The aim of this numerical experiment is to find, among 10 crystals that contain arsenic, one whose elastic constant C12 is 37.7 GPa within 1.0 GPa. The elastic constant C12 is calculated with PBE in VASP, one candidate at a time. The following table lists the volume per atom of each candidate, as known from earlier calculations.

| candidate | volume per atom (Å³) |
|---|---|
| Sr2AsH (P4/mmm) | 26.72 |
| NbAs (I4_1md) | 17.71 |
| AlIn4As4P (R3m) | 27.70 |
| Ga3In3AsP5 (P3m1) | 24.09 |
| Cs2AgAsCl6 (Fm-3m) | 29.46 |
| CsAu3AsCl (P3m1) | 33.26 |
| CdPbAs2 (P-4m2) | 31.17 |
| Li2PbAsN (P4/mmm) | 16.43 |
| Al3Ga2SbAs4 (R3m) | 24.93 |
| GaInAs2 (P-4m2) | 26.62 |

In earlier results for crystals that contain arsenic, those with a larger volume per atom have mostly shown a lower elastic constant C12, and the selection of candidates relies on this.

The search starts with Sr2AsH, whose elastic constant C12 is calculated to be 27.7 GPa. This is too low, so the next candidate should have a smaller volume per atom. We choose Ga3In3AsP5, whose volume per atom is 24.09 Å³, and obtain 37.7 GPa. Since the value falls inside the tolerance, the search ends here with this crystal as the one sought.